Screening crystals of space group Cm by mean nearest-neighbour distance

The target is a mean nearest-neighbour distance of 1.862 Å, within 0.030 Å, among 11 crystals of space group Cm. Each candidate's mean nearest-neighbour distance is calculated in turn with MACE-MPA-0 in MACE. The candidates and their known mean atomic masses are as follows.

| candidate | mean atomic mass (u) |
|---|---|
| AlGa2InS6 | 47.4 |
| HgCdTe2 | 142.1 |
| Si7GeSn2 | 50.7 |
| Si5GeSnC5 | 32.7 |
| Y3ScO6 | 40.8 |
| YAl3O6 | 26.6 |
| AlGaIn2Sb4 | 101.7 |
| GaIn5As3N3 | 75.9 |
| AlGa3In2As3P3 | 65.3 |
| GaInAsP | 72.6 |
| Ta5NbN3 | 115.5 |

Earlier results for crystals of space group Cm point to a rule that holds for most of them: a higher mean atomic mass goes with a larger mean nearest-neighbour distance. The candidates were picked on that basis.

1. First candidate: Si7GeSn2, giving 2.420 Å.
2. The value is too high, so a lower mean atomic mass is needed. Si5GeSnC5, at 32.7 u, gives 1.974 Å.
3. A linear estimate through the last two results puts the mean atomic mass at about 28.2 u. The nearest remaining crystal, YAl3O6 at 26.6 u, gives 1.844 Å.

So this crystal is the one that was wanted, and no further candidates need to be checked.